The search covers 13 crystals of two elements and looks for a density of 17.6 g/cm³ ± 0.3 g/cm³. Each candidate gets its own PBE calculation in Quantum ESPRESSO. The mean atomic mass of each candidate, known beforehand, appears below.

<table>
<tr><th>candidate</th><th>structure</th><th>mean atomic mass (u)</th></tr>
<tr><td>MnO2</td><td>fluorite</td><td>29.0</td></tr>
<tr><td>TeO2</td><td>P2_12_12_1</td><td>53.2</td></tr>
<tr><td>Mg2Bi</td><td>P6/mmm</td><td>85.9</td></tr>
<tr><td>TiAl3</td><td>I4/mmm</td><td>32.2</td></tr>
<tr><td>Ag3Sb</td><td>Pmm2</td><td>111.3</td></tr>
<tr><td>Mg2Sb</td><td>antifluorite</td><td>56.8</td></tr>
<tr><td>CaSi</td><td>Cmcm</td><td>34.1</td></tr>
<tr><td>TiAg</td><td>WC type</td><td>77.9</td></tr>
<tr><td>Cu3Pd2</td><td>R-3m</td><td>80.7</td></tr>
<tr><td>W6Mo</td><td>R-3</td><td>171.3</td></tr>
<tr><td>La2Sb</td><td>I4/mmm</td><td>133.2</td></tr>
<tr><td>GeSn</td><td>Fmmm</td><td>95.7</td></tr>
<tr><td>Li2Ag</td><td>R3m</td><td>40.6</td></tr>
</table>

For crystals of two elements, earlier results link a higher mean atomic mass to a higher density in most cases. The search uses this to pick candidates.

The search begins with TiAl3, whose density is 3.4 g/cm³.

The result stays under the target. The next candidate, W6Mo, has a higher mean atomic mass (171.3 u) and gives 17.7 g/cm³.

This is the crystal sought. The search takes two runs in all.